Goal: pick, from 11 crystals of space group C2/m, a crystal with a minimum direct gap of 0.82 eV within 0.10 eV. The minimum direct gap comes from r2SCAN runs in VASP, one candidate at a time. A prior rev-vdW-DF2 relaxation fixes the structures used here. Below, the table shows the mean atomic mass already available for all candidates.

| candidate | mean atomic mass (u) |
|---|---|
| Sn2H2O | 51.1 |
| NiPS3 | 37.2 |
| CdSn3S4 | 74.6 |
| MnPSe3 | 64.6 |
| AlB2N3 | 15.1 |
| ZnSnO2 | 54.0 |
| AlBN2 | 16.5 |
| MnPO3 | 26.8 |
| CdSn3O4 | 66.6 |
| B2PN | 16.7 |
| HfSnS4 | 70.9 |

Among crystals of space group C2/m, those with a higher mean atomic mass mostly have a smaller minimum direct gap, according to earlier results. We use this to choose the next candidate. We start with AlBN2, which gives 3.14 eV. Above target. Next comes CdSn3O4, with a higher mean atomic mass (66.6 u), and the result is 1.38 eV. The result exceeds the target. We move to a higher mean atomic mass and take CdSn3S4 (74.6 u), which yields 0.91 eV. That value meets the target, which identifies this crystal and ends the search.